Objective: identify which of 10 crystals of space group I4/mmm that contain oxygen has an elastic constant C33 of 130.27 GPa, within 4.00 GPa. The elastic constant C33 is calculated for one candidate at a time with PBEsol in the unnamed code. The candidates and their formation energy, as obtained in earlier calculations:

\begin{tabular}{lr}
\hline
candidate & formation energy (eV/atom) \\
\hline
Ba3Sc2O6 & -3.144 \\
La2CoO4 & -2.679 \\
CsAuO & -0.850 \\
Ba2Fe2Se2OF2 & -1.986 \\
Ba8As4H2O & -1.202 \\
Sr2Ti2P2OF2 & -2.462 \\
Ba8Sb4H2O & -1.226 \\
Mg4Bi2O & -0.891 \\
Ca4As2O & -1.760 \\
Ba8Bi4H2O & -1.165 \\
\hline
\end{tabular}

The choice is guided by earlier results for crystals of space group I4/mmm that contain oxygen: in these, the elastic constant C33 is mostly lower where the formation energy is higher.

1. The search begins with Ba8Bi4H2O, which gives 66.37 GPa.
2. Below target. Selecting a lower formation energy: Ba2Fe2Se2OF2, formation energy -1.986 eV/atom, result 77.57 GPa.
3. To raise the result, La2CoO4 is chosen, whose formation energy is lower (-2.679 eV/atom). Its value is 274.40 GPa.
4. To lower the result, Sr2Ti2P2OF2 is chosen, whose formation energy is higher (-2.462 eV/atom). Its value is 103.45 GPa.

Outcome: no match. Expected range of formation energy, derived from the results so far and the search rule: -2.679 eV/atom to -2.462 eV/atom. Untried candidates within this range: none. Closest computed value: 103.45 GPa, for Sr2Ti2P2OF2. Runs performed: four runs.